Which of 15 crystals of space group Cm has a longitudinal speed of sound of 4.46 km/s within 0.20 km/s? To answer this, the longitudinal speed of sound was calculated candidate by candidate using PET-MAD-S 1.6+D3(BJ) in UPET.

Values of the mean nearest-neighbour distance from earlier calculations are collected below for all candidates.

```
candidate      mean nearest-neighbour distance (Å)
Al2Ga2InSb5                                  2.664
Bi2Sb2Te2Se3S                                2.817
Sc2AlIn3N6                                   2.020
In3AsP2                                      2.558
Al4In3As2P5                                  2.418
Al2Ga2InAs5                                  2.457
In6SbAsP4                                    2.571
Al2Ga2InP5                                   2.368
AlGa3P2N2                                    2.039
AlGa2In3P6                                   2.398
Zn2BeHg3Te6                                  2.619
Al2B3As4P                                    2.122
Zn2BeHg3Se6                                  2.426
ZnCd2Te3                                     2.708
Al2Ga2InN5                                   1.917
```

Among crystals of space group Cm, a larger mean nearest-neighbour distance has mostly gone with a lower longitudinal speed of sound in earlier results, and the selection was made accordingly.

First, Bi2Sb2Te2Se3S was calculated. The result is 2.89 km/s.

Since the value falls short of the target, In3AsP2 was taken next because of its smaller mean nearest-neighbour distance of 2.558 Å. The result is 4.48 km/s.

With this result within the tolerance, the search is complete. It required two runs.